For LaPd2Ge2 (I4/mmm), we search for the strain along [001] under uniaxial stress that gives a mean nearest-neighbour distance of 2.6442 Å, within 0.0020 Å, using PBEsol as implemented in Quantum ESPRESSO. We compute this quantity only at -4.5, -3, -1.5 and 0 %.

The search begins at 0 %, which yields 2.6663 Å. So far the value is too high. The known trend that stretching a crystal usually moves its atoms apart points toward -1.5 %, and the run there produces 2.6557 Å. From a linear estimate, the target lies at about -3.1 %. The nearest setting we can use is -3 %, and it yields 2.6439 Å. With this value inside the tolerance around the target of 2.6442 Å, the search concludes.